Target: a uniaxial stress of -1.977 GPa for La2AuIrSi2 (Imm2), within 0.300 GPa. Setting varied: strain along [100] under uniaxial stress. Each run is calculated with PBEsol in VASP. Only the settings -3, -1.5, +1.5 and +3 % are supported for runs.

The search starts at +3 %, where the result is 3.067 GPa. It is known that more stretching needs more tensile stress. As the value so far is too high, -1.5 % is the appropriate next setting. It yields -1.437 GPa.

Not far enough yet, so the search continues in the same direction to -3 %, which gives -2.978 GPa. Between -3 % and -1.5 % the result passes the target of -1.977 GPa, but both values stay outside the tolerance and no further setting is available. The best result is -1.437 GPa, at -1.5 %. A straight line through the two results reaches the target at about -2.0 %.

For reference, the runs described above appear below in the order of execution.

```
strain (%),uniaxial stress (GPa)
3,3.067
-1.5,-1.437
-3,-2.978
```